The question here is what biaxial strain in the (0001) plane brings the mean nearest-neighbour distance of Al3Ir (P6_3/mmc) to 2.4831 Å, within 0.0020 Å. Runs with r2SCAN+SOC in the unnamed code are used to find it. The data set contains runs for -4.5, -3, -1.5 and 0 %, and for no other settings.

The first setting tried is -1.5 %, and the result is 2.4964 Å.

At this point the value is too high. The search continues on the side given by the fact that stretching a crystal usually moves its atoms apart, which leads to -4.5 % and a result of 2.4732 Å.

The last two runs define a straight line that meets the target at about -3.2 %. The nearest setting available is -3 %, where the calculation gives 2.4845 Å.

That lies close enough to the target of 2.4831 Å, so no further runs are needed.